**Finding the biaxial strain in the (0001) plane that gives LiAlO2 (R-3m) a chosen volume per atom**

The aim is to set the biaxial strain in the (0001) plane so that LiAlO2 (R-3m) reaches a volume per atom of 8.18 Å³, to within 0.02 Å³. Calculations with SevenNet-0 in SevenNet 0.13.0 are used for this. Calculations can be run at -1, 0, +1 and +2 %, and at no other setting.

We start at +2 %. The result is 8.60 Å³. The current value is too high. It is known that stretching a crystal usually gives it more volume. This points towards +1 %, which gives 8.45 Å³. Fit a straight line to the last two points. It meets the target at about -0.8 %. So the next run is at -1 %, the nearest setting, and gives 8.17 Å³. The result falls within the tolerance. No further runs are needed.